For HfW2Mo3N6 (P-3m1), which biaxial strain in the (11-20) plane gives a mean nearest-neighbour distance of 2.188 Å, within 0.001 Å? We answer this with calculations in VASP 6.6.1, using PBEsol. A run may be requested at 0, +0.75, +1.5 and +2.25 %, but not at any other setting.

The search starts at 0 %. The result there is 2.170 Å. The value so far is too low. Since stretching a crystal usually moves its atoms apart, the next setting to try is +0.75 %, which gives 2.176 Å. The last two points, joined by a straight line, reach the target at about +2.25 %. The closest available setting, +2.25 %, gives 2.188 Å. Since this is close enough to 2.188 Å, the search ends at this point.